### Finding the biaxial strain in the (0001) plane that gives Si3C (R3m) the wanted density

Using MACE-MPA-0 in MACE 0.3.16, I search for the biaxial strain in the (0001) plane at which the density of Si3C (R3m) equals 2.81 g/cm³, within 0.01 g/cm³. For this question, I am limited to -2.4, -1.2, 0, +1.2 and +2.4 %.

I start with a run at 0 % and obtain 2.72 g/cm³.

My result is too low at this point. Since stretching a crystal usually lowers its density, the next setting should be -1.2 %. It gives 2.77 g/cm³.

If I draw a straight line through the last two results, it meets the target near -2.2 %. I run the closest available setting, -2.4 %, and obtain 2.81 g/cm³.

That meets the tolerance, and the search is complete.